### How I picked one of the films with (100) faces for its electron affinity

To find which of 10 films with (100) faces reaches an electron affinity of 4.520 eV (within 0.090 eV), I ran HSE06@PBE in GPAW on one candidate after another. All geometries had been relaxed with PBEsol before I ran these calculations.

For each candidate, the band gap is known from earlier calculations and is shown below.

```
candidate      crystal structure                     film  band gap (eV)
Ga2O3(100)                     –  12 Å, Ga at the surface          3.969
Al3SbAs2(100)               Imm2                    8.3 Å          1.672
GaInN2(100)               Pmn2_1                    5.0 Å          1.636
Al5As3P2(100)               Imm2                    5.9 Å          0.901
Mg4ZnO5(100)                C2/m                   17.2 Å          1.789
LiSiNO(100)               Pca2_1                   13.0 Å          5.141
Si2CN4(100)                 Aea2                   11.0 Å          5.141
Mg2SnO4(100)                Pbam                    7.8 Å          3.379
HfSiO4(100)               Pmn2_1                    6.0 Å          5.815
InHO2(100)                Pmn2_1                    6.6 Å          3.389
```

I chose the next candidate using a trend from earlier results: for films with (100) faces, a larger band gap mostly means a smaller electron affinity.

I began with Ga2O3(100). Its electron affinity comes out at 4.420 eV. The value is too low, so Mg2SnO4(100) is tried next for its smaller band gap of 3.379 eV. It gives 4.495 eV. So this is the crystal I was looking for.